We look among 10 crystals of space group P-4m2 that contain phosphorus for one with an effective electron mass of 0.041 mₑ, within 0.010 mₑ. Each candidate is calculated separately with r2SCAN in VASP. Previous calculations have already given the minimum direct gap of all candidates, summarised below.

| candidate | minimum direct gap (eV) |
|---|---|
| In2AsP | 0.5 |
| Al2AsP | 1.8 |
| LiIn3P2Te2 | 1.1 |
| GaIn5P6 | 1.1 |
| NaIn3P2Te2 | 0.9 |
| AlInSbP | 0.5 |
| KIn3P2Te2 | 0.8 |
| Al2PN | 2.1 |
| CdSnP2 | 0.3 |
| Ga3BP2N2 | 0.5 |

Earlier results for crystals of space group P-4m2 that contain phosphorus show that those with a larger minimum direct gap mostly have a larger effective electron mass. We use this to decide which candidate to try next. The first calculation, for AlInSbP, gives 0.097 mₑ. That is too high, so the next candidate has a smaller minimum direct gap: CdSnP2, with 0.3 eV. It gives 0.045 mₑ. This is within the tolerance: CdSnP2, with 0.045 mₑ, is the crystal we were looking for.